### Dependence of the transverse strain of AlGaO3 (R3c) on strain along [1-100] under uniaxial stress

The aim is to find the strain along [1-100] under uniaxial stress at which AlGaO3 (R3c) has a transverse strain of -0.29 % within 0.03 %, using MACE-MPA-0 calculations in MACE. Runs are available only at -1, -0.5, +0.5 and +1 %.

We begin at -0.5 % and obtain 0.14 %.

Because a crystal that is stretched in one direction usually shrinks across it, a value that is too high calls for a move toward +1 %. That run gives -0.28 %.

The value falls inside the tolerance, and the search ends here.